The aim is to find the strain along [11-20] under uniaxial stress that brings the phonon-limited hole mobility at 300 K across the stress of ScInN2 (R3m) to 46.5 cm²/(V s), within a tolerance of 1.0 cm²/(V s). The calculations are carried out with PBEsol in Quantum ESPRESSO 7.5. Mobilities combine HSE06 bands (VASP) with GGA electron–phonon couplings (Quantum ESPRESSO). No settings other than 0, +0.75, +1.5 and +2.25 % could be computed in this series.

The series began at 0 %, with a result of 20.7 cm²/(V s). Because the first run was made at the extreme setting and its result was too low, the search can proceed in one direction only. The run at +1.5 % followed and gave 43.6 cm²/(V s).

The result moved towards the target without reaching it. A run further on, at +2.25 %, gave 46.6 cm²/(V s). The target is thus met within the tolerance, and the search concludes. Exactly 46.5 cm²/(V s) would correspond to approximately +2.225 %, by interpolation between the runs.